For NbBiO4 (Cmmm), the pressure is sought at which its lattice parameter b comes to 7.00 Å, within 0.01 Å, by means of PBEsol calculations performed with VASP. Calculations are available only at 0, 4, 8, 12 and 16 GPa, so the answer can be given only in terms of these settings.

The first setting tried is 0 GPa, which gives 7.27 Å. The value obtained so far is too high, and since pressure usually shortens the lattice parameters, the next run was placed at 8 GPa, which gave 7.12 Å. A linear estimate based on the last two runs puts the target near 14.4 GPa. Since the closest setting available is 16 GPa, the run is made there, with a result of 7.00 Å. This falls within the tolerance around the target of 7.00 Å, so the search closes after three runs.

The complete sequence of runs set out above is given in the table below, from the first calculation to the last.

| pressure (GPa) | b (Å) |
|---|---|
| 0 | 7.27 |
| 8 | 7.12 |
| 16 | 7.00 |